This search finds the biaxial strain in the (001) plane for which the mean nearest-neighbour distance of KNaGeF6 (F-43m) equals 1.9766 Å within 0.0007 Å. Calculations: PBEsol, VASP. The search is limited to -1.5, -1, -0.5 and 0 %. Runs at other settings are not possible.

First run: 0 %, giving 1.9857 Å.

Because stretching a crystal usually moves its atoms apart, a result that is too high calls for a move toward −1 %. That run gives 1.9766 Å.

The value is close enough. The search ends after two runs.